### Reaching a target volume per atom in Fe (bcc) by adjusting the biaxial strain in the (001) plane

For Fe (bcc), the aim is a volume per atom of 10.57 Å³, within 0.01 Å³. The biaxial strain in the (001) plane is varied, and each setting is calculated with LDA in VASP 6.6.1. Runs can be carried out at -1.6, -0.8, 0, +0.8 and +1.6 %, and at no other setting.

The first setting tried is 0 %. It gives 10.41 Å³. So far the value is too low. The relevant fact is that stretching a crystal usually gives it more volume. Accordingly, +1.6 % is tried next. Its result is 10.57 Å³. This meets the target of 10.57 Å³ within the tolerance. Two runs were needed in total.